Worked example: the strain along [100] under uniaxial stress at which Ga3In2As3N2 (Imm2) reaches a given mean nearest-neighbour distance

For Ga3In2As3N2 (Imm2) we seek the strain along [100] under uniaxial stress that brings its mean nearest-neighbour distance to 2.285 Å, allowing a tolerance of 0.001 Å. The calculations are run with r2SCAN+D3(BJ) in VASP. Only the settings -1, -0.5, 0, +0.5 and +1 % can be computed. Intermediate values are not available.

At 0 % the calculation gives 2.281 Å.

As the current value is too low and stretching a crystal usually moves its atoms apart, the search moves to +1 %. This gives 2.285 Å. The value is now close enough to 2.285 Å, and no further runs are needed.